Worked example: the biaxial strain in the (001) plane at which GaN (zinc blende) reaches a given strain normal to the plane

Here the biaxial strain in the (001) plane is varied until the strain normal to the plane of GaN (zinc blende) lies within 0.3 % of -1.9 %. Every run uses LDA and the program SIESTA. The calculations can be carried out only at the following settings: -2.4, -1.2, +1.2 and +2.4 %.

At -1.2 % the calculation gives 1.3 %. It is known that a crystal that is stretched in a plane usually gets thinner across it. With the present result too high, that points us towards +1.2 %, and the calculation there gives -1.3 %. The direction was correct but the distance too small, so +2.4 % comes next, giving -2.7 %. Between +1.2 % and +2.4 % there are no further settings, and although their results straddle -1.9 %, neither is close enough. We report +1.2 % as the closest, at -1.3 %. Drawing a straight line between the two results, the target would be met at about +1.7 %.